The task is to find which of 13 crystals of space group Pm has a minimum direct gap of 0.50 eV, within 0.09 eV. The minimum direct gap is computed with PBE in GPAW, one candidate at a time.

Each candidate's mean atomic mass is known beforehand and appears in the table below.

```
candidate	mean atomic mass (u)
ZrSi2Ge3N8	34.10
Sb2As2Te5Se	111.03
ZrHfSi2O8	37.82
CdSnO2	65.78
Ta2NbAsO10	49.27
Mg3Zn4CdSe8	67.41
Si5SnC6	27.60
Mg3CdHg2Te6	112.68
Si4GeSnN8	29.70
Ga2Tl2SeS3	90.42
Sc2Sb2Te5Se	105.04
KCuTe2H2	59.98
Hf5GeN8	76.94
```

In earlier results for crystals of space group Pm, candidates with a higher mean atomic mass mostly showed a smaller minimum direct gap. That trend guides the selection here.

The calculation for Hf5GeN8, our first candidate, returns 1.27 eV. That is above the target, so the next candidate should have a higher mean atomic mass: Sc2Sb2Te5Se, whose mean atomic mass is 105.04 u. It gives 0.92 eV. Since the value is too high, the next choice is Mg3CdHg2Te6, whose mean atomic mass of 112.68 u is higher. It yields 0.50 eV. This is close enough to the target, and the search among the candidates ends here after three runs.